## Looking through crystals that contain titanium for a set value of density

Which of these 10 crystals that contain titanium comes to a density of 3.855 g/cm³ within 0.100 g/cm³? Candidates are taken one at a time, with r2SCAN calculations in the unnamed code.

The mean atomic mass of every candidate is already known and is listed below.

```
candidate              mean atomic mass (u)
Sr2TiTaO6 (P4/mmm)                    50.01
Hf2Ti3VN6 (Cm)                        52.96
ZrTiAg (P4/nmm)                       82.32
Hf3TiO8 (P4/mmm)                      59.28
TiCuIrW (P4mm)                       121.87
TiCoSb (half-Heusler)                 76.19
Ca2Ti2O5 (P4/mmm)                     28.43
TiPtRu3Si5 (P4mm)                     68.66
Ti2NiPdSi2 (P2_1/m)                   52.84
TiNbCu2 (P-6m2)                       66.97
```

As a guide: in earlier results for crystals that contain titanium, a higher mean atomic mass usually came with a higher density.

The first candidate is Hf2Ti3VN6, and its density comes out as 8.630 g/cm³. Since that is too high, Ca2Ti2O5 is run next for its lower mean atomic mass (28.43 u). It gives 3.905 g/cm³. That is the one. Two runs in all.